We sought, among 8 crystals that contain tin, a crystal with a density of states near the Fermi level of 0.295 states/eV per atom to within 0.020 states/eV per atom. Candidates were calculated one after another with OFR2 using VASP.

For each candidate, the volume per atom is already available from earlier calculations and is given in the table below.

| candidate | volume per atom (Å³) |
|---|---|
| MnCo2Sn (Heusler) | 12.890 |
| MnPt2Sn (Heusler) | 16.198 |
| MnAu2Sn (Heusler) | 18.113 |
| Ni3Sn (Cu3Au type) | 12.447 |
| MnPd2Sn (Heusler) | 15.928 |
| Au5Sn (R32) | 18.017 |
| FeSn (P6/mmm) | 17.468 |
| AuSn (NiAs type) | 22.571 |

Earlier results for crystals that contain tin show that those with a larger volume per atom mostly have a lower density of states near the Fermi level. This trend was used to guide the choice among the candidates.

We began with Ni3Sn, for which the density of states near the Fermi level is 0.685 states/eV per atom. To lower the result, we selected a crystal with a larger volume per atom: MnAu2Sn, at 18.113 Å³. Its calculation yields 0.284 states/eV per atom. The result lies within the tolerance, and this crystal is therefore the one sought.